For TaP (I4_1md), I want the share of P replaced by As that puts the lattice parameter b at 4.6807 Å, within 0.0090 Å. The runs use PBEsol in VASP 6.6.1. Runs were possible only at 0, 25, 50, 75 and 100 %, so the answer is limited to these settings.

I start at 75 %, which gives 4.8143 Å. The result lies above the target, but the direction is not yet clear from one run, so I try 50 %. That gives 4.7731 Å. That moved in the right direction but fell short, so the next run is at 0 %, further on, with 4.6854 Å. This falls within the tolerance, so I ended the search.